**Screening crystals that contain indium for a target mean nearest-neighbour distance**

I am looking for a crystal among 10 crystals that contain indium whose mean nearest-neighbour distance is 2.0300 Å, give or take 0.0100 Å. Each candidate is calculated separately with PBE+D3(BJ) in VASP 6.6.1. The table below gives the known mean atomic mass of each candidate.

| candidate | structure | mean atomic mass (u) |
|---|---|---|
| InBi2SbTeSe5 | Cm | 117.70 |
| In2HSe2I | Pmm2 | 85.92 |
| GaInN2 | P-4m2 | 53.14 |
| VInAs2I2 | Cm | 94.90 |
| TaInSe4 | P2/m | 101.94 |
| VInP2I2 | Pm | 80.25 |
| InSb3S6 | R3m | 67.25 |
| ZnIn2S4 | R3m | 60.47 |
| GaInBAs3 | P6_3mc | 70.02 |
| GaIn2S4 | P3m1 | 61.09 |

Among crystals that contain indium, a higher mean atomic mass has mostly gone with a larger mean nearest-neighbour distance in earlier results, so I chose the next candidate on that basis.

The first calculation, for In2HSe2I, gives a mean nearest-neighbour distance of 2.5114 Å.

Above the target, so next comes ZnIn2S4, whose mean atomic mass is lower at 60.47 u. It gives 2.4454 Å.

The value lies above the target, which points to a lower mean atomic mass. The next candidate is GaInN2, with 53.14 u, and it yields 2.0250 Å.

That is within tolerance of the target, so this is the crystal the search was for.